This search uses PBEsol in VASP to find the biaxial strain in the (010) plane at which Tl2BiSbSe4 (C2/m) reaches a volume per atom of 27.78 Å³ within 0.07 Å³. Only a fixed set of settings is available for the runs, namely -2, -1, 0, +1 and +2 %.

To start, we try 0 %, which gives 28.13 Å³.

The result so far is too high. Since stretching a crystal usually gives it more volume, the next setting should lie on the side that corrects this, so we ran -2 %, which gave 27.40 Å³.

Assuming the result changes linearly through the last two runs, the target lies at about -1.0 %. Using the nearest possible setting, -1 %, we obtain 27.76 Å³.

That is close enough to the target of 27.78 Å³, and no further runs were needed. In total the search took three runs.